Finding the biaxial strain in the (001) plane that gives C (diamond) a chosen strain normal to the plane

We want the biaxial strain in the (001) plane that brings the strain normal to the plane of C (diamond) to −0.28 %. A deviation of up to 0.05 % is accepted. The runs use LDA, in Quantum ESPRESSO. Runs are only possible at -2, -1, +1 and +2 %.

At −2 %, the starting point, the value is 0.55 %.

The result so far is too high. Physics gives a guide here: a crystal that is stretched in a plane usually gets thinner across it. Following it, we choose +1 % and obtain −0.27 %. That is close enough to −0.28 %. The search stops after two runs.